## Searching crystals that contain cadmium for a crystal with a chosen elastic constant C33

The task is to pick out, among 9 crystals that contain cadmium, one with an elastic constant C33 of 112.86 GPa, within 2.00 GPa. Each candidate is calculated in turn with SevenNet-l3i5 in SevenNet.

Previous calculations supply the starting point here, namely the mean nearest-neighbour distance of each candidate:

\begin{tabular}{lrr}
\hline
candidate & structure & mean nearest-neighbour distance (Å) \\
\hline
Cd2HgSeS2 & P3m1 & 2.5933 \\
MgCd2Hg3S6 & P3m1 & 2.5564 \\
Cd2SeS & P4/mmm & 2.8141 \\
Cd6Se5S & R3 & 2.6414 \\
Mn2ZnCdTe4 & R3m & 2.7312 \\
Cd4CBr4 & I4/mmm & 2.7019 \\
CdSiSb2 & I-42d & 2.6781 \\
CdAgN & P-6m2 & 2.1698 \\
CdGe2Te3 & P-3m1 & 3.0140 \\
\hline
\end{tabular}

For crystals that contain cadmium, previous calculations show that those with a larger mean nearest-neighbour distance usually have a lower elastic constant C33, and the search makes use of this trend.

The calculation begins with Cd6Se5S and returns 75.36 GPa.

Being too low, the result points towards a smaller mean nearest-neighbour distance, so MgCd2Hg3S6 is tried next. Its mean nearest-neighbour distance is 2.5564 Å, and it yields 77.17 GPa.

That is too low, so the next candidate should have a smaller mean nearest-neighbour distance: CdAgN, with 2.1698 Å. It gives 198.37 GPa.

After three runs, the search ends without a match. Judging by the results gathered so far and the rule that steered the search, the crystal we are looking for should have its mean nearest-neighbour distance somewhere between 2.1698 Å and 2.5564 Å, yet none of the candidates still untried falls in that window. The nearest result came from MgCd2Hg3S6, at 77.17 GPa.